Search for an ionisation energy target among films that contain phosphorus

The task is to find, among 11 films that contain phosphorus, one with an ionisation energy within 0.1 eV of 5.1 eV. Each candidate requires a separate r2SCAN calculation in the unnamed plane-wave code. Values of band gap for the candidates, from earlier calculations:

| candidate | crystal structure | film | band gap (eV) |
|---|---|---|---|
| CsCd4P3(11-20) | R-3m | 6.5 Å | 0.5 |
| Ga2In3As3P2(11-20) | R3m | 6.2 Å | 0.7 |
| Al4GaAsP4(11-20) | R3m | 7.8 Å | 1.7 |
| InBPN(11-20) | P3m1 | 8.4 Å | 0.7 |
| GaAlP2(11-20) | P3m1 | 3.8 Å | 2.4 |
| ZnAlPS(11-20) | R3m | 17.2 Å | 2.2 |
| Al3In3SbAs3P2(10-10) | P31m | 6.2 Å | 1.2 |
| MgGeP2(010) | Pna2_1 | 8.2 Å | 1.7 |
| ZnP2(100) | Pna2_1 | 9.2 Å | 1.5 |
| CaCuP(11-20) | P6_3/mmc | 8.0 Å | 1.0 |
| LiZnP(110) | – | 14 Å, Li at the surface | 1.4 |

Earlier results for films that contain phosphorus show that those with a larger band gap mostly have a higher ionisation energy. This guides the choice of the next candidate.

ZnAlPS(11-20) is calculated first. Its ionisation energy is 6.0 eV.

The result exceeds the target. The next candidate has a smaller band gap: ZnP2(100) (1.5 eV), giving 5.1 eV.

This crystal is the one sought, and the search ends after two runs.